The target is an estimated Vickers hardness of 10.3 GPa, with a tolerance of 0.3 GPa, among 13 crystals that contain indium. Each candidate is calculated in turn with r2SCAN in the unnamed code. From earlier calculations, the candidates have the following values of the formation energy.

| candidate | structure | formation energy (eV/atom) |
|---|---|---|
| Al2Ga3InN6 | P31m | -0.879 |
| In4SbAsP2 | Amm2 | -0.308 |
| AlIn3P3N | P3m1 | -0.272 |
| Ga3InSb2As2 | Fmm2 | -0.296 |
| AlGa2In3As6 | P3m1 | -0.413 |
| AlInAs2 | P-4m2 | -0.501 |
| AlIn3N4 | P-43m | -0.429 |
| GaInSb2 | P-4m2 | -0.221 |
| AlGa3In2N6 | P3m1 | -0.532 |
| In3SbP2 | I-4m2 | -0.271 |
| GaIn3As4 | P-43m | -0.392 |
| GaIn2SbAs2 | P3m1 | -0.279 |
| GaInAs2 | P3m1 | -0.382 |

Guided by earlier results for crystals that contain indium, the search assumes that a higher formation energy mostly means a lower estimated Vickers hardness.

For In3SbP2, the first candidate, the result is 4.3 GPa.

Since the value is below the target, a candidate with a lower formation energy is chosen: AlGa3In2N6, at -0.532 eV/atom. Its result is 12.8 GPa.

The last two results, joined by a straight line, point to a formation energy near -0.455 eV/atom. Next is AlIn3N4, whose formation energy of -0.429 eV/atom is the closest remaining. The result is 10.4 GPa.

This is the crystal that was looked for, so the search ends here.